The target is a minimum direct gap of 1.413 eV for HfS2 (CdI2 type), within 0.020 eV. The setting to vary is biaxial strain in the (0001) plane. Each run uses PBE+D3(BJ) in VASP. The settings at which a calculation may be performed are restricted to -3.6, -2.4, -1.2 and 0 %.

The first run is at 0 %. It gives 1.801 eV. An end setting was tried first, and the value was too high. The remaining settings all lie on one side of it. Next comes -2.4 %, which gives 1.622 eV. The value moved toward the target. It did not reach it. A run at -3.6 %, further in the same direction, gives 1.420 eV. The result 1.420 eV at -3.6 % is close enough to 1.413 eV. It took three runs to get there.

Below is a summary of all runs. They follow the order in which they were carried out.

\begin{tabular}{lr}
\hline
strain (\%) & minimum direct gap (eV) \\
\hline
0 & 1.801 \\
-2.4 & 1.622 \\
-3.6 & 1.420 \\
\hline
\end{tabular}